This section describes a search for the biaxial strain in the (0001) plane that brings the in-plane stress of ScAlN2 (R-3m) to 8.0 GPa, with a tolerance of 0.9 GPa. All runs use PET-OMAD-S+D3(BJ) in UPET 0.3.1. Only the settings -1.6, -0.8, +0.8 and +1.6 % are available for runs.

The search is started at +0.8 %, where 4.3 GPa is found. The value obtained so far is too low. Since more stretching needs more tensile stress, the next run is made with +1.6 %, which gives 8.3 GPa. The search therefore ends, the target of 8.0 GPa having been reached within the tolerance after two runs.